The aim was to find the biaxial strain in the (001) plane at which the mean nearest-neighbour distance of CrMoN2 (Pmm2) came to 2.079 Å, within 0.001 Å. The runs used vdW-DF-cx in SIESTA 5.4.2. Only a fixed set of settings was available for the simulations: -1.5, -1, -0.5 and 0 %.

At -1.5 %, the starting point, the result was 2.065 Å. The value so far was too low. Since stretching a crystal usually moves its atoms apart, the next run used -0.5 %, which gave 2.078 Å. With that, the target of 2.079 Å was met, and the search stopped.